## In-plane stress of SiC2 (P-3m1) as a function of biaxial strain in the (0001) plane

For SiC2 (P-3m1), the biaxial strain in the (0001) plane is varied until the in-plane stress is within 0.6 GPa of -5.6 GPa. All runs use optB86b-vdW in VASP 6.6.1. Runs exist for -1, -0.5, +0.5 and +1 % only. Other settings are not covered.

At +0.5 %, the first calculation yields 2.8 GPa.

The current value is too high. Since more stretching needs more tensile stress, the next setting is -0.5 %, which gives -2.9 GPa.

A linear estimate based on the last two runs gives -0.97 %. The closest available setting is -1 %. It yields -5.9 GPa.

This value meets the target within the tolerance, and the search is finished after three runs.